# Adjustment of biaxial strain in the (0001) plane to reach a prescribed minimum direct gap for GaInS2 (P-6m2)

The biaxial strain in the (0001) plane at which the minimum direct gap of GaInS2 (P-6m2) reaches 0.68 eV within 0.03 eV is sought. It is determined by PBE+D3(BJ) calculations with VASP. Calculations can be carried out only at -1, 0, +1 and +2 %.

At 0 %, a value of 1.05 eV is obtained. Since the result is too high and one run does not show the direction, -1 % is tried next. The result is 1.23 eV.

From a straight line through the last two results, the target is expected at about +2.1 %. The run at +2 %, the nearest possible, gives 0.69 eV. This is within the tolerance, and the search ends.